Mean nearest-neighbour distance of In2O3 (R-3c) as a function of shear strain between [1-100] and [0001]

Calculations with r2SCAN in the unnamed code are used to find the shear strain between [1-100] and [0001] at which the mean nearest-neighbour distance of In2O3 (R-3c) comes to 2.130 Å, allowing a deviation of 0.001 Å. Only the settings 0, +1.5, +3 and +4.5 % are accessible to calculation.

Starting at +3 %, one obtains 2.123 Å. The value falls short of the target. One run alone does not indicate the direction of change, so a further run follows at +4.5 %, giving 2.119 Å. A straight line through the last two runs reaches the target at about +0.4 %. The nearest available setting is 0 %, which gives 2.130 Å. It agrees with the target of 2.130 Å within the tolerance, which concludes the search.